## Strain along [1-100] under uniaxial stress needed for the target minimum direct gap of MoSe2 (P6_3/mmc)

We look for the strain along [1-100] under uniaxial stress at which MoSe2 (P6_3/mmc) has a minimum direct gap of 1.73 eV, within 0.01 eV. All runs use GLLB-SC in GPAW 26.7.0. Relaxation of the structures was done earlier, with PBE+D3(BJ). Calculations can be run at 0, +1, +2 and +3 % and at no other settings.

Starting at 0 % gives 1.78 eV.

Result of the first run: too high, at the end of the range of settings. The search therefore continues on the one remaining side, with +1 %, which gives 1.73 eV. That lies within tolerance of the target of 1.73 eV. The search ends after two runs.